**Required biaxial strain in the (001) plane for a target density in TiO2 (C2/m)**

This memo tracks a search on TiO2 (C2/m). The biaxial strain in the (001) plane is varied until the density is 3.49 g/cm³ within 0.01 g/cm³. All runs use PET-OMat-S in UPET. Runs are possible at -1.5, 0, +1.5 and +3 % only.

We begin at 0 % and get 3.62 g/cm³.

Current result: too high. From physics, stretching a crystal usually lowers its density. So the search moves to +1.5 %. Result: 3.55 g/cm³.

A linear estimate puts the target near +2.8 %. The run at +3 %, the nearest available, gives 3.49 g/cm³.

This falls within the tolerance, and the search is done.

Run log, in chronological order:

| strain (%) | density (g/cm³) |
|---|---|
| 0 | 3.62 |
| 1.5 | 3.55 |
| 3 | 3.49 |